For MoSi2 (I4/mmm), which pressure brings the density to 6.42 g/cm³, give or take 0.02 g/cm³? We find out by running PBEsol in VASP. Only the settings 0, 3, 6, 9 and 12 GPa can actually be computed here.

At 0 GPa, the first result is 6.34 g/cm³.

The current value is too low. From physics, pressure raises the density, so the search moves on to 3 GPa. The result is 6.42 g/cm³.

That is within the tolerance, so the search ends here after two runs.